We search for the biaxial strain in the (0001) plane that brings the minimum optical phonon frequency of Cu (hcp) to 110 cm⁻¹ ± 1 cm⁻¹, using MACE-MPA-0 in MACE. Only 0, +1.5, +3 and +4.5 % can be used as settings for the runs.

The first run, at 0 %, gives 105 cm⁻¹. Since the first run, at the extreme setting, came out too low, the search can only move in one direction. +3 % comes next and gives 113 cm⁻¹. The last two runs, joined by a straight line, point to about +1.9 %. At +1.5 %, the nearest setting available, the result is 109 cm⁻¹. With the result this close to 110 cm⁻¹, within the tolerance, no further runs are needed. The search took three runs.